The aim is to identify, among 9 crystals that contain selenium, one with a Fermi velocity of 4.32 ×10⁵ m/s (within 0.10 ×10⁵ m/s), calculating candidates one after another with LDA in GPAW 26.7.0. Listed below is the mean nearest-neighbour distance for each candidate, as known from earlier calculations.

```
candidate  structure  mean nearest-neighbour distance (Å)
LaSe       rock salt                               2.9896
GaSe          I4/mmm                               2.4883
Hg2TeSe       P4/mmm                               2.8879
CuBSe2          P3m1                               2.0940
NiSe       NiAs type                               2.4410
Zn2TeSe         R-3m                               2.6646
GaCuSe2       P4/mmm                               2.5676
MnSe       rock salt                               2.5521
NbSeS            R3m                               2.4813
```

Since, for crystals that contain selenium, a larger mean nearest-neighbour distance has mostly been found together with a higher Fermi velocity, this trend served as a guide for the choice. Calculation starts with GaSe, which gives 4.83 ×10⁵ m/s. As the value is above the target, NiSe is chosen next for its smaller mean nearest-neighbour distance of 2.4410 Å, and it gives 4.34 ×10⁵ m/s. The search stops with NiSe, which gives 4.34 ×10⁵ m/s and so meets the target.